Determination of the thickness of a film with (11-20) faces that gives GaTlAsP (P3m1) a specified ionisation energy

Calculations with PBEsol in Quantum ESPRESSO are used to find the thickness of a film with (11-20) faces that brings the ionisation energy of GaTlAsP (P3m1) to 5.083 eV within 0.030 eV. Only the following settings can be evaluated: 4.1, 6.1, 8.2 and 10.2 Å.

The first run, at 4.1 Å, gives 5.440 eV. With the first run at the limit of the range giving too high a value, the remaining settings all lie on one side of it. Of these, 8.2 Å is taken next. The result is 5.075 eV. The result is close enough to the target, and the search stops after two runs.